This memo covers a search through 12 films with (010) faces that contain sulfur for a density of states near the Fermi level of 1.23 states/eV per atom, with a tolerance of 0.03 states/eV per atom. I run PBEsol calculations in the unnamed code on one candidate at a time.

Earlier calculations give the mean nearest-neighbour distance for each candidate, as follows.

```
candidate       crystal structure                    film  mean nearest-neighbour distance (Å)
Ti3SeS2(010)                   Cm                   9.8 Å                                2.424
Pb5S2O8(010)                    –  15 Å, S at the surface                                2.182
Ti2Ru2SO7(010)                  –  13 Å, S at the surface                                1.927
V2SbTeS(010)               P2_1/m                  11.6 Å                                2.415
Ru2W2SO7(010)                   –  14 Å, S at the surface                                1.980
Sc6As2S(010)                 C2/m                   5.6 Å                                2.599
Cu2GeSe2S(010)               Imm2                  11.5 Å                                2.266
Hf2V2SO7(010)                   –  13 Å, S at the surface                                1.979
Ba3IrSO5(010)                   –  12 Å, S at the surface                                2.151
Pt2TeSe2S(010)                 Cm                   7.6 Å                                2.410
Cu2GeS3(010)                 Imm2                  11.0 Å                                2.203
Co3Te4S2(010)                   –   9 Å, S at the surface                                2.365
```

Earlier results for films with (010) faces that contain sulfur show that those with a larger mean nearest-neighbour distance mostly have a higher density of states near the Fermi level. I used this to guide the choice.

I began with Pb5S2O8(010). Its density of states near the Fermi level comes out as 0.12 states/eV per atom.

That is too low, so the next candidate should have a larger mean nearest-neighbour distance. I chose Sc6As2S(010), whose mean nearest-neighbour distance is 2.599 Å. It gives 1.24 states/eV per atom.

That is within tolerance of the target, so this is the crystal the search was for.